I wanted one of 11 crystals of space group P6_3/mmc with a density of 3.509 g/cm³, within 0.200 g/cm³. The candidates were calculated one by one with r2SCAN+D3(BJ) in the unnamed code.

These are the candidates, along with their mean atomic mass, which is already known:

| candidate | mean atomic mass (u) |
|---|---|
| TaTe2 | 145.4 |
| Ti3InN2 | 47.7 |
| SiO2 | 20.0 |
| MoSe2 | 84.6 |
| SnS2 | 60.9 |
| SrO | 51.8 |
| VS2 | 38.4 |
| Ti2In | 70.2 |
| LiCuS | 34.2 |
| Cu3Sn | 77.3 |
| TaS2 | 81.7 |

Earlier results for crystals of space group P6_3/mmc show that a higher mean atomic mass mostly goes with a higher density, so that's a useful guide for picking the next candidate.

1. TaTe2 comes first, at 8.812 g/cm³.
2. Too high. Moving to a lower mean atomic mass, the next candidate is SnS2 (60.9 u), which gives 4.451 g/cm³.
3. A straight-line fit to the last two points suggests a mean atomic mass of about 42.6 u. That makes VS2 (38.4 u) the best remaining pick, and it comes out at 3.648 g/cm³.

This crystal fits 3.509 g/cm³, which means the search is over after three runs.